Target: volume per atom of Ga2In2AsP3 (R3m) equal to 24.296 Å³ within 0.020 Å³, varying share of Ga replaced by Al. Method GFN1-xTB, code tblite. Only 0, 25, 50, 75 and 100 % can be run, and nothing in between.

I began at 75 % and got 24.045 Å³. That is too low, and one run does not show which direction helps, so I ran 25 % as well: 24.302 Å³. That is close enough to 24.296 Å³ to be within the tolerance, so no further runs are needed.